# Finding the biaxial strain in the (001) plane that sets the density of Ti3CoRuMo (P4mm)

We seek the biaxial strain in the (001) plane that brings the density of Ti3CoRuMo (P4mm) to 7.692 g/cm³. The tolerance is 0.010 g/cm³. Calculations use PBE in VASP. Calculations are available only at -1, -0.5, 0, +0.5 and +1 %.

Run one uses -0.5 % and gives 7.640 g/cm³. The current result is too low. It is known that stretching a crystal usually lowers its density. The search therefore moves to -1 %, which gives 7.690 g/cm³. It matches the target of 7.692 g/cm³ within the tolerance. No further runs are needed.